The search concerned AlIn2AsP2 (P3m1): at which pressure would its lattice parameter a be 4.07 Å, within 0.01 Å? It was carried out with GFN1-xTB in tblite 0.8.0. Calculations could be performed at 0, 1.5, 3 and 6 GPa, and at these settings alone.

At 1.5 GPa, the first calculation yielded 4.09 Å. Because pressure usually shortens the lattice parameters, and the value up to this point was too high, 6 GPa was taken as the next setting. It yielded 4.02 Å. A straight line through the last two runs reached the target at about 2.8 GPa. The nearest available setting was 3 GPa, which gave 4.06 Å. With this value inside the tolerance, the search was complete after three runs.